**Finding the pressure that gives WSnO5 (Pm) a chosen lattice parameter a**

This section searches for the pressure that brings the lattice parameter a of WSnO5 (Pm) to 3.632 Å, to within 0.009 Å, using PBE calculations in VASP. Runs are possible at 0, 5, 10, 15 and 20 GPa, and not at any setting in between.

At 0 GPa, the first run yields 3.825 Å. Here the value is too high, and pressure usually shortens the lattice parameters. This points to 5 GPa as the next setting, which yields 3.764 Å. A linear estimate from the last two results places the target near 15.8 GPa, so the next run is at 15 GPa, the closest setting. It gives 3.664 Å. A straight line through the last two runs reaches the target at about 18.2 GPa. The nearest available setting is 20 GPa, which gives 3.636 Å. The target, 3.632 Å, is reached within the tolerance, so the search ends.